The mean nearest-neighbour distance of Cu3Pt (Cu3Au type) is to be brought to 2.602 Å, with a tolerance of 0.001 Å, by varying the thickness of a film with (111) faces. All values are obtained from PBE calculations in VASP 6.6.1. Calculations can be carried out at the following settings only: 4.3, 6.5, 8.6 and 10.8 Å.

The first run, at 4.3 Å, gives 2.574 Å. The first run was made at the extreme setting, and the value obtained is too low. Only settings on one side remain, so 6.5 Å is taken next. It gives 2.602 Å. The result agrees with the target within the tolerance, so the search is stopped after two runs.